Which biaxial strain in the (0001) plane gives SiSn (P-6m2) a mean nearest-neighbour distance of 2.519 Å, within 0.001 Å? We find out by calculation with PBE in CP2K. Only the settings 0, +0.75, +1.5 and +2.25 % are open to us.

First run: at +1.5 %, the result is 2.526 Å. At this point the value is too high. A known fact helps here: stretching a crystal usually moves its atoms apart. It points the search toward +0.75 %. The value for +0.75 % is 2.518 Å.

The target was 2.519 Å. This result lies within the tolerance, so we stop after two runs. To hit exactly 2.519 Å, interpolation suggests a setting of about +0.844 %.